**Finding the biaxial strain in the (100) plane that gives LiSc2Ga2 (P4/mbm) a chosen density**

Using PET-OMat-S in UPET 0.3.1, we look for the biaxial strain in the (100) plane that brings the density of LiSc2Ga2 (P4/mbm) to 3.95 g/cm³, within 0.01 g/cm³. We can run calculations at -2.4, -1.2, 0, +1.2 and +2.4 % and at no other settings.

We start at 0 %, which gives 4.01 g/cm³.

The value so far is too high. Since stretching a crystal usually lowers its density, the next run moves to +2.4 %, which gives 3.95 g/cm³.

The result lies within the tolerance, which ends the search after two runs.